Among 9 crystals of space group Im-3m, a crystal with a shear modulus of 82.3 GPa, within 5.0 GPa, is sought. Calculations with PET-MAD-S 1.6 in UPET are carried out for one candidate after another.

Listed below, for each candidate, is the volume per atom as obtained in earlier calculations.

```
candidate    volume per atom (Å³)
Cs3RbF4                    23.067
Cs3RbCl4                   34.482
Cs4Sn3PbI12                48.954
Al4Co3Ru                   11.878
Cs3RbI4                    47.475
ZrV3Rh12                   13.858
Sc4Cu3Au                   17.772
Nb3W5                      16.707
Cs3RbBr4                   39.385
```

Earlier results for crystals of space group Im-3m show that those with a larger volume per atom mostly have a lower shear modulus. This was used to guide the choice of candidates.

Cs3RbI4 is calculated first. A shear modulus of 8.0 GPa is obtained.

The last value lies below the target. Moving to a smaller volume per atom, Cs3RbF4 (23.067 Å³) is calculated, and 10.5 GPa is obtained.

Since the value is too low, a candidate with a smaller volume per atom is chosen. Al4Co3Ru (11.878 Å³) gives 140.5 GPa.

A straight line through the last two results puts the target at a volume per atom of about 16.887 Å³. Of the remaining candidates, Nb3W5 comes closest with 16.707 Å³, and it gives 81.3 GPa.

The target of 82.3 GPa is matched within the tolerance by this crystal, and the search was closed after four runs.